The goal is a mean nearest-neighbour distance of 2.7392 Å for MgTe (P6_3/mmc), within 0.0060 Å. The setting varied is the pressure. Calculations use LDA in GPAW. Runs are possible only at the following settings: 0, 2, 4, 6 and 8 GPa.

The search starts at 0 GPa. The result is 2.7725 Å. The value so far is too high. Since pressure usually brings the atoms closer together, the next setting is taken from the side this points to. That setting is 4 GPa. It gives 2.7048 Å.

A linear estimate from the last two runs puts the target near 2.0 GPa. The closest setting that can be used is 2 GPa. It gives 2.7361 Å. The target of 2.7392 Å is reached within the tolerance. The search stops after three runs.